Selecting one of the crystals that contain niobium by its mean nearest-neighbour distance

Which of 10 crystals that contain niobium has a mean nearest-neighbour distance of 2.08 Å, within 0.03 Å? The mean nearest-neighbour distance is calculated for one candidate at a time with OFR2 in VASP. The mean atomic mass of each candidate is already known:

| candidate | structure | mean atomic mass (u) |
|---|---|---|
| NbNi3 | I4/mmm | 67.25 |
| NbInO4 | P2/c | 45.29 |
| Nb6AlSb | F4_132 | 88.27 |
| NbS | NiAs type | 62.48 |
| Rb2KNb3O9 | P3m1 | 42.18 |
| Nb7V | I4/mmm | 87.66 |
| ZrTaNb2N4 | P3m1 | 64.25 |
| NbGaO4 | P2/c | 37.77 |
| NbCr2 | cubic Laves | 65.63 |
| K2TaNbO6 | Imm2 | 44.80 |

In crystals that contain niobium, mean atomic mass and mean nearest-neighbour distance mostly rise together, according to earlier results. So a higher mean atomic mass points to a larger mean nearest-neighbour distance. This guides the choice.

ZrTaNb2N4 goes first and gives 2.20 Å. Since this exceeds the target, the search moves to a lower mean atomic mass. NbS has 62.48 u and gives 2.51 Å. Against the rule of thumb, NbS moved the result further from the target. The mean atomic mass alone does not settle it. The search continues. Since the result lies above the target, the next candidate should have a lower mean atomic mass. The crystal Rb2KNb3O9, with 42.18 u, gives 2.07 Å. This crystal matches the target. The search ends after three runs.